For BiSbSe3 (single layer), we search for the strain along a shortest lattice vector under uniaxial stress that gives a film height of 6.921 Å within 0.005 Å, using PBE in VASP 6.6.1. For this question, the data set offers runs at -2, -1, 0, +1 and +2 % and nowhere else.

At +1 %, the first calculation yields 6.947 Å. Since the value is too high and one run gives no direction, the next run goes to +2 %. It returns 6.920 Å. This lies within the tolerance, so the search stops.